At what strain along [11-20] under uniaxial stress does the uniaxial stress of BaSi2 (CdI2 type) come to 1.35 GPa (within 0.10 GPa)? To find out, we ran r2SCAN calculations in GPAW 26.7.0. Only a fixed set of settings is available for runs, namely -1.6, -0.8, +0.8 and +1.6 %.

We start at −0.8 % and get −0.72 GPa.

We know that more stretching needs more tensile stress. With the current value too low, that points toward +0.8 %, which comes out at 0.69 GPa.

From a straight line through the last two points, the target should be at roughly +1.55 %. At +1.6 %, the nearest setting, we get 1.36 GPa.

This is close enough to the target of 1.35 GPa, which ends the search after three runs.